## Ti3V2N5 (Immm): adjusting strain along [100] under uniaxial stress to reach a set mean nearest-neighbour distance

Goal: a mean nearest-neighbour distance of 2.0799 Å (within 0.0005 Å) for Ti3V2N5 (Immm), reached by changing the strain along [100] under uniaxial stress. Calculations were done with r2SCAN in VASP 6.6.1. Calculations could be set up at -1.5, -1, -0.5 and 0 % and at no other settings.

Starting at 0 %, we obtained 2.0834 Å.

Because stretching a crystal usually moves its atoms apart and the last result was too high, the next setting followed directly: -0.5 %. Its run gave 2.0801 Å.

This was close enough to 2.0799 Å, which ended the search after two runs.